Runs with CHGNet 0.3.0 in the chgnet package are used to pin down the biaxial strain in the (10-10) plane at which the density of GaP (R-3m) equals 4.037 g/cm³, to within 0.004 g/cm³. Only -2.4, -1.6, -0.8 and 0 % are on offer as run settings.

Starting at -0.8 %, the result is 4.009 g/cm³. Current result too low. Physically, stretching a crystal usually lowers its density. That points towards -2.4 %, which returns 4.064 g/cm³. By a linear estimate the target sits at about -1.61 %, so the next run is at the nearest available setting, -1.6 %. Result: 4.035 g/cm³. That is near enough to 4.037 g/cm³. Search finished after three runs.